Finding the share of Te replaced by Se that gives ZnBeTe2 (R3m) a chosen volume per atom

Our goal: tune the share of Te replaced by Se until the volume per atom of ZnBeTe2 (R3m) comes to 24.25 Å³, to within 0.30 Å³. Each run is a MACE-MPA-0 calculation done in MACE. Keep in mind that runs are possible only at 0, 33.3, 50, 83.3 and 100 %, and at no other setting.

The first run is at 83.3 %, and it gives 21.53 Å³. The value is below the target, and one point doesn't show us the direction. A second run at 50 % gives 23.26 Å³. If we draw a straight line through the last two points, it hits the target near 31 %. So we run at 33.3 %, the closest available setting, and get 24.17 Å³. That meets the target: at 33.3 % the value is 24.17 Å³, close enough to 24.25 Å³. It took three runs in total.